**Search over biaxial strain in the (001) plane for a target minimum optical phonon frequency in WMo2 (Fmmm)**

For WMo2 (Fmmm), we look for the biaxial strain in the (001) plane that gives a minimum optical phonon frequency of 78.38 cm⁻¹ within 0.70 cm⁻¹, using SevenNet-l3i5 calculations in SevenNet 0.13.0. The setup permits runs at -1.5, -0.75, 0, +0.75 and +1.5 %. No intermediate or further settings enter the calculation.

Starting at +0.75 %, we find 75.28 cm⁻¹. This is too low, and one run does not show which way to go, so we make a second run at 0 %. It gives 78.63 cm⁻¹.

The value falls within the tolerance. We stop the search. Interpolating between the runs, we place exactly 78.38 cm⁻¹ at about +0.056 %.